### The minimum direct gap of crystals that contain gallium: a search for a target value

The task is to find a crystal with a minimum direct gap of 2.675 eV among 10 crystals that contain gallium. A result within 0.100 eV counts. We run PBE+rVV10L in VASP, one candidate at a time.

Earlier calculations give the mean nearest-neighbour distance of each candidate. They are listed below.

```
candidate    structure  mean nearest-neighbour distance (Å)
GaAs       zinc blende                                2.478
Ga3InSe4          P3m1                                2.527
Al2Ga3As5          R3m                                2.475
GaN           wurtzite                                1.961
GaAlN2            P3m1                                1.918
Ga3InTe4          P3m1                                2.645
Ba2TaGaO6       P4/mmm                                2.158
ScAlGa2N4        P-42m                                1.953
Ga2AsP           P-4m2                                2.410
GaAlP2             R3m                                2.376
```

We can use a trend seen in crystals that contain gallium. Those with a larger mean nearest-neighbour distance mostly have a smaller minimum direct gap.

We begin with Ba2TaGaO6. Its calculated minimum direct gap is 1.705 eV.

With the result below the target, the search moved to GaAlN2, whose mean nearest-neighbour distance is smaller at 1.918 Å, and obtained 2.700 eV.

That is our crystal. In total we made two runs.